Using the unnamed code with HSE03, the workflow calculates the band gap of 13 crystals of two elements one by one until it finds a value of 1.86 eV, within 0.20 eV. These calculations start from structures relaxed in a preceding step with PBEsol. Already known for every candidate, the mean atomic mass is given in the following table.

\begin{tabular}{lr}
\hline
candidate & mean atomic mass (u) \\
\hline
Co3Se4 (C2/m) & 70.38 \\
MnS (rock salt) & 43.50 \\
Ga2O3 (R-3c) & 37.49 \\
MgO (rock salt) & 20.15 \\
Ge3P4 (P31c) & 48.83 \\
FeS2 (Pnnm) & 39.99 \\
GaP (zinc blende) & 50.35 \\
NiTe (NiAs type) & 93.15 \\
TiO2 (P6\_222) & 26.62 \\
In2O3 (C2/m) & 55.53 \\
ZrO2 (Pca2\_1) & 41.07 \\
GeO2 (P6\_222) & 34.88 \\
Si2Sn (Cm) & 58.29 \\
\hline
\end{tabular}

For crystals of two elements, a higher mean atomic mass has mostly been found together with a smaller band gap in earlier results. The search uses this to decide which candidate to calculate next.

1. The first calculation, for Co3Se4, yields 0.00 eV.
2. This is too low, so the next candidate should have a lower mean atomic mass. The choice is Si2Sn, whose mean atomic mass is 58.29 u, and it gives 0.66 eV.
3. A straight line through the last two results puts the target at a mean atomic mass of about 36.31 u. Of the remaining candidates, Ga2O3 comes closest with 37.49 u, and it gives 4.29 eV.
4. Following a straight line through the previous two results, the target should lie at a mean atomic mass near 51.41 u. Of the crystals not yet calculated, GaP (50.35 u) is closest, giving 2.09 eV.
5. This is too high, so the next candidate should have a higher mean atomic mass. The choice is In2O3, whose mean atomic mass is 55.53 u, and it gives 1.85 eV.

The result matches the target of 1.86 eV within the tolerance, so the search stops with this crystal.